## Matching a maximum zone-centre phonon frequency without LO shift specification within crystals that contain sulfur

Using VASP 6.6.1 with rVV10, 13 crystals that contain sulfur are screened one at a time for a maximum zone-centre phonon frequency without LO shift of 399.92 cm⁻¹, within 8.00 cm⁻¹. The table below lists the bulk modulus of each candidate, taken from earlier calculations.

| candidate | structure | bulk modulus (GPa) |
|---|---|---|
| ZrPdS4 | P2/m | 40.2 |
| PbSb2Te2S2 | R-3m | 38.8 |
| WS2 | R3m | 60.6 |
| Ge4TeSe2S | Pm | 27.5 |
| WS2 | P6_3/mmc | 60.9 |
| TaSbS4 | P-6m2 | 45.8 |
| Hf2SeS3 | Cm | 38.7 |
| GeSnS2 | Pmn2_1 | 31.1 |
| PdSeS | P2_1/c | 43.8 |
| WMo3S8 | P-6m2 | 59.3 |
| Ga4TeSeS2 | P3m1 | 31.8 |
| NbWS4 | P-6m2 | 57.3 |
| PbS | rock salt | 55.1 |

For crystals that contain sulfur, earlier results link a higher bulk modulus to a higher maximum zone-centre phonon frequency without LO shift in most cases. The choice of candidates follows that trend.

Run 1: ZrPdS4, with 320.63 cm⁻¹. The value is below target. A higher bulk modulus should help, so PdSeS (bulk modulus 43.8 GPa) was run next and gives 399.57 cm⁻¹. This is the crystal the search was looking for, so it ends here.